Calculations with PBE in GPAW are used to search 9 crystals that contain strontium. The target is a formation energy of -2.53 eV/atom, with a tolerance of 0.10 eV/atom. One candidate is calculated at a time.

The table below gives the mean nearest-neighbour distance of each candidate, taken from earlier calculations.

```
candidate  structure  mean nearest-neighbour distance (Å)
SrZnPdSi2      I-4m2                               2.6375
SrLaAlO4        I4mm                               2.1026
Sr2HfRuO6       I4/m                               2.1356
BaSrTi2O6       Imm2                               2.0643
Sr2ZnP2         Ibam                               2.7365
BaSrRu2O6       Imm2                               2.1287
SrLaFeO4        Cmcm                               2.1383
Sr2Y2P2C       P-6m2                               2.7610
KSrI3         P4/mbm                               3.3673
```

Among crystals that contain strontium, a larger mean nearest-neighbour distance mostly goes with a higher formation energy. We use this to guide the search. The first candidate is BaSrTi2O6. Its formation energy comes out as -3.09 eV/atom. The result lies below the target. We therefore turn to a crystal with a larger mean nearest-neighbour distance: SrLaFeO4, at 2.1383 Å. Its value is -2.48 eV/atom. The result matches the target of -2.53 eV/atom. This crystal is the one sought.